This part asks at which pressure the lattice parameter c of CuAsBr4 (C2/m) comes to 6.69 Å, with a tolerance of 0.01 Å. To answer this, calculations were run with PBE+D3 in CP2K 2026.2. It should be kept in mind that runs are possible only at 0, 0.5, 1 and 1.5 GPa.

The first run, at 1.5 GPa, gives 6.65 Å.

The current result is too low. From physics it is known that pressure usually shortens the lattice parameters. Following this, the next run used 1 GPa and gave 6.69 Å. Since this lies within the tolerance, no further runs are needed.